# Crystals of space group Pm: picking a crystal by its density

Which of 12 crystals of space group Pm has a density of 10.976 g/cm³, within 0.300 g/cm³? You calculate the density for one candidate at a time with PBE in VASP. Here is the known mean atomic mass of each candidate.

| candidate | mean atomic mass (u) |
|---|---|
| ZrSi2N4 | 29.1 |
| Y3Sc4GaN8 | 39.3 |
| Si3GeSn2N8 | 36.2 |
| Pt2Ru2Si3Ge | 93.6 |
| Ni3Pd2PtSi3 | 74.3 |
| Cd3HgS4 | 83.3 |
| Zr2HfWSi4 | 82.1 |
| Pd3PtSi3Ge | 83.9 |
| Al4Bi2AsP | 79.0 |
| CoPtIr2Si4 | 93.8 |
| ZrTiTa2Ir4Si4 | 115.2 |
| Si4GeSn2C5 | 40.2 |

Earlier results for crystals of space group Pm show that a higher mean atomic mass mostly goes with a higher density. We use this to choose the next candidate. For Ni3Pd2PtSi3, the first candidate, you obtain 9.347 g/cm³. To raise the value, you take Pt2Ru2Si3Ge, with a higher mean atomic mass (93.6 u), and obtain 10.539 g/cm³. From a linear estimate, the target sits at a mean atomic mass of about 100.7 u. CoPtIr2Si4, with 93.8 u, is the nearest candidate left and gives 11.065 g/cm³. The value is close enough to 10.976 g/cm³, so this crystal is the answer.